For CdCu2SnTe4 (I-42m), the share of Te replaced by S is varied until the distance to the site's neighbours comes within 0.0010 Å of 2.4676 Å, with each setting calculated in MACE at the MACE-MPA-0 level. Runs are possible at the following settings only: 0, 6.25, 12.5 and 25 %.

At 0 %, a value of 2.7336 Å is obtained in the first run. The first run was made at the extreme setting of the range, and the value obtained there was too high. Only settings on one side remain, so 6.25 % is run next. It gives 2.4699 Å. Since the last change brought the value closer but not yet to the target, a run at 12.5 %, beyond the previous setting, is carried out and yields 2.4673 Å. The search therefore ends, the target of 2.4676 Å having been reached within the tolerance after three runs.